For ZrTaNb2N4 (P-6m2), the mean nearest-neighbour distance should reach 2.2090 Å, give or take 0.0020 Å. The setting varied is the strain along [0001] under uniaxial stress, and each run uses rev-vdW-DF2 in CP2K 2026.2. Runs are available only at the following settings: -3, -1.5, 0, +1.5 and +3 %.

Starting at +3 %, the calculation gives 2.2260 Å. Going to +1.5 % is the natural next step, because the value is too high and stretching a crystal usually moves its atoms apart. The run at +1.5 % gives 2.2179 Å. From a straight line through the two latest results, the target should be reached at roughly −0.1 %. At 0 %, the nearest setting available, the result is 2.2099 Å. That falls within the tolerance, which completes the search in three runs.

Each run described above appears in the table below, in the order in which it was carried out.

| strain (%) | mean nearest-neighbour distance (Å) |
|---|---|
| 3 | 2.2260 |
| 1.5 | 2.2179 |
| 0 | 2.2099 |